PBEsol calculations in GPAW locate the biaxial strain in the (11-20) plane that gives Ru4Si3Ge (R3) a density of 8.80 g/cm³, within 0.02 g/cm³. The setup permits calculations at 0, +1.2, +2.4 and +3.6 % and at no other settings.

The search begins at +1.2 %, which gives 8.67 g/cm³.

The current result is too low, and stretching a crystal usually lowers its density. The search therefore tries 0 % next and obtains 8.81 g/cm³.

That meets the target of 8.80 g/cm³ within the tolerance, and the search stops.